At what strain along [0001] under uniaxial stress does the maximum zone-centre phonon frequency without LO shift of NiSb (NiAs type) come to 239.29 cm⁻¹, within a tolerance of 3.00 cm⁻¹? Calculations with PBEsol in VASP 6.6.1 are used to find out. Calculations for this entry are available only at -3, -1.5, 0, +1.5 and +3 %.

A first calculation at 0 % returns 264.17 cm⁻¹. The value lies above the target. With only one point it is unclear in which direction to move, so the next run is at +3 %. It gives 233.70 cm⁻¹. The target lies between the results at 0 % and +3 %, so the next run is at +1.5 %, between the two, and gives 248.57 cm⁻¹. The search ends without a setting inside the tolerance. The target of 239.29 cm⁻¹ lies between the results for +1.5 % and +3 %, which are neighbours among the available settings, but both miss it. The closest is +3 %, with 233.70 cm⁻¹. Interpolating linearly between them places the target at roughly +2.4 %.